A hunt through films that contain copper for a target surface energy

Among 10 films that contain copper, we calculate the surface energy of one candidate at a time with EAM in LAMMPS, looking for one within 0.04 J/m² of 2.28 J/m².

The table below collects the mean nearest-neighbour distance of each candidate, taken from earlier calculations.

```
candidate       crystal structure    film  mean nearest-neighbour distance (Å)
Cu5W(10-10)                P6_322  11.6 Å                                 2.49
AlCuAg2(11-20)               P3m1   7.1 Å                                 2.66
Co2CuPt(110)                 Pmmm   4.2 Å                                 2.52
FeCu3(110)                 P4/mmm   7.2 Å                                 2.52
Zr2Cu(001)                 I4/mmm  11.0 Å                                 2.79
AlCu4(0001)                  R-3m  10.4 Å                                 2.54
Cu3Pt(100)                   P2/m   8.4 Å                                 2.44
TiCu(001)                  P4/nmm  11.9 Å                                 2.60
Al2Cu2Pt(001)                C2/m   4.5 Å                                 2.58
CuAu2Pt3(100)                C2/m   8.5 Å                                 2.64
```

For films that contain copper, earlier results show that mean nearest-neighbour distance and surface energy tend to move in opposite directions: a larger mean nearest-neighbour distance mostly means a lower surface energy. We use this to pick the next candidate.

The first candidate is CuAu2Pt3(100), with a surface energy of 1.88 J/m².

That is too low, so the next pick has a smaller mean nearest-neighbour distance: AlCu4(0001), at 2.54 Å. It gives 1.14 J/m².

So AlCu4(0001) went the wrong way. The rule of thumb does not always hold, and the mean nearest-neighbour distance is only part of the picture. Since the value falls short, we look for a smaller mean nearest-neighbour distance and choose Cu3Pt(100), with 2.44 Å. Its result is 2.30 J/m².

So this is the crystal we set out to find, and it took three runs to get there.